Which of 9 crystals that contain tantalum has a density of states near the Fermi level of 0.324 states/eV per atom, within 0.040 states/eV per atom? The density of states near the Fermi level is calculated with WC in Elk 10.4.9, one candidate at a time. The crystal structures were relaxed beforehand with PBEsol. For each candidate, the mean atomic mass is available in advance, as shown below.

```
candidate,structure,mean atomic mass (u)
TaC,rock salt,96.5
TaMo2,I4/mmm,124.3
Ta6AuPd,Pm-3,173.6
TaSiC2,P3m1,58.3
TaNbMo2,P4/mmm,116.4
TiTaC2,P4/mmm,63.2
TaNb,Cmmm,136.9
TaMoN,P3m1,97.0
Ta2CuRu,I4/mmm,131.6
```

Earlier results for crystals that contain tantalum show that a higher mean atomic mass mostly goes with a higher density of states near the Fermi level. This is used to guide the choice of candidates.

1. Starting with Ta2CuRu, the result is 0.707 states/eV per atom.
2. As the value lies above the target, TaC is selected, having a lower mean atomic mass of 96.5 u. It gives 0.314 states/eV per atom.

The crystal looked for is thus identified, its result matching the target of 0.324 states/eV per atom.